The task is to find the pressure at which ScAlGaInAs4 (Pm) has a minimum direct gap of 0.716 eV. A result within 0.006 eV counts. We use AM05 in SIESTA 5.4.2. The crystal structures were relaxed beforehand, with r2SCAN. We can only run the calculation at a fixed set of settings. These are 0, 0.5, 1 and 2 GPa.

We start at 0 GPa. The result is 0.696 eV. The first run sat at the edge of the available settings. Its result was too low, so every remaining candidate lies on one side. We try 0.5 GPa and get 0.728 eV. The search ends without a match. Settings 0 GPa and 0.5 GPa are neighbours, and the target of 0.716 eV falls between their results. Neither result is close enough. The nearer one is 0.5 GPa, at 0.728 eV. Drawing a straight line between them, we would expect the target at about 0.31 GPa.